The question is which of 13 crystals that contain germanium has a transverse speed of sound of 2.4 km/s, within 0.1 km/s. We calculate the transverse speed of sound with PBE in Quantum ESPRESSO, one candidate at a time. The following table lists the mean atomic mass of each candidate, known before the search.

```
candidate,mean atomic mass (u)
CuGePF (P4/mmm),47
GeC (zinc blende),42
Si4Ge3C (P-43m),43
Ca6Ge2SO (Fm-3m),43
Si3Ge (P-4m2),39
SiGe2SnO8 (Pmmm),35
SiGe (wurtzite),50
SiGeS4 (I-4),38
Ge2PbSe3 (P-3m1),98
MgGeO3 (R-3),29
Zn3Si2GeN6 (P31m),34
Ca3GeP (Pm-3m),45
TiNiGe (half-Heusler),60
```

Among crystals that contain germanium, a higher mean atomic mass has mostly gone together with a lower transverse speed of sound in earlier results. That trend helps decide which candidate to try next.

Our first calculation was for TiNiGe. Its transverse speed of sound is 3.6 km/s. Since the value is too high, we picked Ge2PbSe3, which has a higher mean atomic mass of 98 u. The result is 2.4 km/s. This crystal meets the target within the tolerance, so no further candidates were needed after two runs.